Crystals that contain tellurium: screening by longitudinal speed of sound

This section searches 11 crystals that contain tellurium for one whose longitudinal speed of sound is 3.54 km/s, within 0.05 km/s. Each candidate is calculated separately with MACE-MPA-0 in MACE.

The candidates and their known mean atomic mass are listed below.

\begin{tabular}{lrr}
\hline
candidate & structure & mean atomic mass (u) \\
\hline
Zn3CdTe2Se2 & Pm & 90 \\
Pd2TeSe3 & P2\_1 & 96 \\
Zn2CdHg2Te5 & Imm2 & 128 \\
Mg4CdTe4Se & R-3m & 80 \\
CdTe & P3\_121 & 120 \\
CdHg2Te3 & P3m1 & 149 \\
SrEuTeSe & R3m & 112 \\
MnZnTe2 & C2/m & 94 \\
NbTe4 & P4/mcc & 121 \\
Mg4TeS3 & P3m1 & 40 \\
Zr2GaBiTe2 & P-4m2 & 119 \\
\hline
\end{tabular}

Previous results for crystals that contain tellurium show mean atomic mass and longitudinal speed of sound varying in opposite directions in most cases, those with a higher mean atomic mass having a lower longitudinal speed of sound. This was used to direct the search.

1. For the first candidate, Zn3CdTe2Se2, the longitudinal speed of sound comes out as 3.64 km/s.
2. The value exceeds the target. The next candidate therefore has a higher mean atomic mass: Pd2TeSe3, at 96 u, which gives 3.52 km/s.

Its value lies within the tolerance, and it is thus the crystal sought.